HfSiC2 (R3m): determination of the biaxial strain in the (0001) plane required for a specified band gap

This memo sets out a search for the biaxial strain in the (0001) plane giving HfSiC2 (R3m) a band gap of 2.069 eV within 0.007 eV, using HSE06@PBE calculations in GPAW. The crystal structures were relaxed beforehand with PBEsol. For this study, calculations are possible at -2, -1, 0, +1 and +2 % and at no other setting.

Starting at -1 %, the value obtained is 2.023 eV. This is too low, and a single run does not show which way to go, so a second run was made at +1 %. It gives 2.092 eV.

On a linear estimate the target lies at roughly +0.3 %, so the next run was at 0 %. It gives 2.068 eV. That is within tolerance. The required setting is 0 %, giving 2.068 eV against a target of 2.069 eV, found in three runs.